At which strain along [11-20] under uniaxial stress does the mean nearest-neighbour distance of TiSn3SeS7 (P3m1) reach 2.5315 Å, within 0.0020 Å? Calculations with rev-vdW-DF2 in VASP answer this. Only the settings -4.5, -3, -1.5 and 0 % are available for the runs, so the answer has to be one of these.

We start at −3 %. The result is 2.5392 Å. The value so far is too high. Since stretching a crystal usually moves its atoms apart, the next setting to try is −4.5 %, which gives 2.5317 Å. No more runs are needed, since this result is within the tolerance of the target.